Searching crystals of space group P3m1 that contain oxygen for a target effective electron mass

Among 11 crystals of space group P3m1 that contain oxygen, we search for one with an effective electron mass of 0.207 mₑ within 0.030 mₑ. Candidates are computed one by one using PBE in GPAW.

The table below lists the band gap of each candidate, known from earlier calculations.

```json
[
  {"candidate": "CaMgZnO3", "band gap (eV)": 1.82},
  {"candidate": "YScO3", "band gap (eV)": 3.61},
  {"candidate": "Ti3CO8", "band gap (eV)": 2.69},
  {"candidate": "CaZn2O3", "band gap (eV)": 1.14},
  {"candidate": "MgGeO2", "band gap (eV)": 1.45},
  {"candidate": "Mg3Zn3Cd2O8", "band gap (eV)": 0.68},
  {"candidate": "WMoTeO9", "band gap (eV)": 1.30},
  {"candidate": "Zn2GeO3", "band gap (eV)": 0.67},
  {"candidate": "Ba2Zr2TiPbO9", "band gap (eV)": 2.55},
  {"candidate": "Ba2SrHfTi2O9", "band gap (eV)": 2.20},
  {"candidate": "Zn5GeO6", "band gap (eV)": 0.37}
]
```

Within crystals of space group P3m1 that contain oxygen, previous results link a larger band gap mostly to a larger effective electron mass. The next candidate is chosen with this in mind. For Zn2GeO3, the first candidate, the calculated effective electron mass is 0.272 mₑ. Next is Zn5GeO6, whose band gap of 0.37 eV is smaller. Its result is 0.200 mₑ. Matching the target of 0.207 mₑ, this crystal is the one sought, found after two runs.